Among 10 crystals of space group Cmcm, one with an effective hole mass of 0.52 mₑ ± 0.06 mₑ is to be found. PBEsol calculations in VASP 6.6.1 are made for one candidate at a time.

The band gap of each candidate, known from earlier calculations, is listed in the table below.

```
candidate  band gap (eV)
RbAuSe             1.667
MgZrO3             3.043
CsAg2Br3           2.086
CsKCl2             4.566
KAuSe              1.741
CsAuSe             1.607
LaY2NbO7           3.018
CsYHgSe3           1.361
Na2Si2Se5          2.428
CaTi2PbO6          1.161
```

The candidates were chosen with the help of a trend seen in earlier results for crystals of space group Cmcm: where the band gap is larger, the effective hole mass is mostly larger as well.

First, CsAg2Br3 is tried, giving 1.06 mₑ.

Since the value is too high, a smaller band gap is looked for. CaTi2PbO6 (1.161 eV) is chosen and gives 0.51 mₑ.

CaTi2PbO6 meets the target with 0.51 mₑ, after two runs.